**Finding among crystals of three elements a crystal with a target maximum atomic spin moment**

The exercise asked which of 8 crystals of three elements had a maximum atomic spin moment of 0.53 μB, within 0.10 μB. The maximum atomic spin moment was calculated with LDA in VASP, one candidate at a time. Before these calculations, the crystal structures had been relaxed with rVV10. Before the search, we gathered the density of states near the Fermi level of each candidate from earlier calculations:

| candidate | structure | DOS within 0.2 eV of the Fermi level (states/eV per atom) |
|---|---|---|
| Cr2Pb2Te5 | P-3m1 | 0.3 |
| Mn2Pb2Te5 | P-3m1 | 0.4 |
| ZrMoS4 | P2/m | 0.7 |
| Pt2MoS6 | C2/m | 0.5 |
| V2Pb2Te5 | P-3m1 | 0.9 |
| CrPtS4 | P2/m | 0.5 |
| Co2CCl2 | P-3m1 | 0.8 |
| V2Ge2Te5 | P-3m1 | 0.9 |

Earlier data on crystals of three elements showed a higher density of states near the Fermi level mostly paired with a smaller maximum atomic spin moment. The next candidate was chosen with this in mind.

A first run was made for CrPtS4, giving 2.44 μB.

The last value exceeded the target, so Co2CCl2, with its higher density of states near the Fermi level of 0.8 states/eV per atom, was calculated next, giving 0.58 μB.

This crystal met the target within the tolerance, and the search ended after two runs.